The Young's modulus of 14 crystals with the cubic Laves structure is not yet known. One with 241.0 GPa, within 10.0 GPa, is wanted. They are calculated one at a time with PBEsol in the unnamed code. The mean nearest-neighbour distance of each candidate is known from earlier calculations. The table lists it.

```
candidate  mean nearest-neighbour distance (Å)
MnCo2                                    2.443
NbCo2                                    2.485
LaRh2                                    2.834
HfNi2                                    2.555
ScIr2                                    2.738
TiZn2                                    2.627
ThIr2                                    2.848
ScAl2                                    2.814
LaMg2                                    3.246
ThOs2                                    2.856
ZrCo2                                    2.543
HfFe2                                    2.574
ThRu2                                    2.830
NaCu2                                    2.660
```

For crystals with the cubic Laves structure, earlier results link mean nearest-neighbour distance and Young's modulus. A larger mean nearest-neighbour distance usually comes with a lower Young's modulus. The next candidate is chosen on this basis.

1. The first candidate is HfFe2. Its Young's modulus comes out at 227.3 GPa.
2. The result is below the target, so a crystal with a smaller mean nearest-neighbour distance comes next. This is HfNi2, with 2.555 Å. Its result is 242.7 GPa.

This is the crystal sought. The search took two runs.